The goal is a maximum gap near the Fermi level of 1.506 eV, within 0.200 eV, and the candidates are 11 lithium-doped crystals. Calculations with r2SCAN in VASP 6.6.1 are done for one candidate at a time.

The following table gives the distance to the site's neighbours of the candidates, based on earlier calculations.

| candidate | crystal structure | defect | mean distance to neighbours (Å) |
|---|---|---|---|
| MgZn3O4 | P3m1 | Li-doped, cell of 32 atoms | 1.9818 |
| K2NaAlF6 | Fm-3m | Li-doped, cell of 40 atoms | 2.1568 |
| GaAgTe2 | I-42d | Li-doped, cell of 32 atoms | 2.6971 |
| Na2MoO4 | spinel | Li-doped, cell of 28 atoms | 2.2651 |
| ZnO | wurtzite | Li-doped, cell of 36 atoms | 1.9719 |
| Mg2Ge | antifluorite | Li-doped, cell of 48 atoms | 2.7732 |
| MgSiN2 | R-3m | Li-doped, cell of 28 atoms | 2.1633 |
| Mg2Cd3Te5 | R3m | Li-doped, cell of 30 atoms | 2.7560 |
| Sr2MgSO6 | Fm-3m | Li-doped, cell of 40 atoms | 2.1203 |
| Mg3Sb2 | P-3m1 | Li-doped, cell of 45 atoms | 2.9981 |
| Be3Te2S | Cc | Li-doped, cell of 36 atoms | 2.2564 |

For lithium-doped crystals, earlier results indicate that the maximum gap near the Fermi level is mostly smaller where the distance to the site's neighbours is larger. The choice of candidates follows this trend.

Starting with Li-doped MgZn3O4, the calculated maximum gap near the Fermi level is 1.909 eV. That is too high. A candidate with a larger distance to the site's neighbours is needed, so Li-doped Sr2MgSO6 (2.1203 Å) comes next and gives 3.259 eV. Against expectation, Li-doped Sr2MgSO6 lies further from the target. The distance to the site's neighbours alone does not decide the outcome, so the search goes on. Since the value is too high, the next choice is Li-doped Na2MoO4, with a larger distance to the site's neighbours of 2.2651 Å. The result is 4.764 eV. Contrary to the rule of thumb, Li-doped Na2MoO4 moved the result further from the target. This shows that the distance to the site's neighbours is not all that matters. We continue. Since the value is too high, the next choice is Li-doped Mg2Cd3Te5, with a larger distance to the site's neighbours of 2.7560 Å. The result is 1.655 eV. The search ends with Li-doped Mg2Cd3Te5, whose value of 1.655 eV meets the target after four runs.